At which biaxial strain in the (110) plane does the volume per atom of Sr2ZnMoO6 (Fm-3m) reach 12.601 Å³, within 0.020 Å³? Calculations with PBEsol in VASP 6.6.1 are used to find it. The choice of setting is restricted to 0, +0.75, +1.5 and +2.25 %.

At 0 %, the result is 12.377 Å³.

The result so far is too low, and stretching a crystal usually gives it more volume. This points to +0.75 %. Result: 12.485 Å³.

From the last two runs, a linear estimate gives roughly +1.56 %. The closest setting that can be used is +1.5 %. It yields 12.596 Å³.

That meets the target of 12.601 Å³. Search complete.